Goal: a minimum direct gap of 4.282 eV for AlN (zinc blende), within 0.020 eV, by varying the biaxial strain in the (110) plane. All runs use PBE+D3 in CP2K 2026.2. The available settings are -1.6, -0.8, 0, +0.8 and +1.6 %. Runs at other settings are not possible.

Run 1 at 0 %: 4.171 eV. To find the direction from a result that is too low, a second run is made at +0.8 %, giving 4.002 eV. Drawing a straight line through the last two runs puts the target at about −0.53 %. The run at −0.8 %, nearest to it, gives 4.233 eV. The last step moved toward the target without reaching it. At −1.6 %, further on, the result is 4.281 eV. The tolerance is met, which completes the search after four runs.